### Tuning the change in volume per atom of Cs2AuPtO6 (Fm-3m) by pressure

To find the pressure that brings the change in volume per atom of Cs2AuPtO6 (Fm-3m) to −15.2 % (within 0.5 %), a series of PBE calculations was run in Quantum ESPRESSO. Runs are available only at 5, 10, 15 and 20 GPa.

A first calculation at 5 GPa returns −6.0 %. Run one was made at the end of the range and returned too high a value. That leaves settings on one side only. 15 GPa comes next and gives −12.7 %. A straight line through the last two runs reaches the target at about 18.7 GPa. The nearest available setting is 20 GPa, which gives −15.1 %. Since this is within tolerance, the search ends after three runs.